Finding the pressure that gives LiLaHfTiO6 (F-43m) the wanted band gap

The goal is a band gap of 2.491 eV, within 0.006 eV, for LiLaHfTiO6 (F-43m). The setting to adjust is the pressure, and each run uses PBE in Quantum ESPRESSO. Runs can only be set up at the following settings: 0, 2.5, 5 and 10 GPa.

We start at 0 GPa and obtain 2.454 eV. Since the starting setting was an extreme one and its result came out too low, the search can only move in one direction. Trying 5 GPa gives 2.520 eV. Taking a straight line through the last two points, the target falls at about 2.8 GPa. Running at the nearest setting, 2.5 GPa, gives 2.488 eV. This result lies within the tolerance, and the search ends here.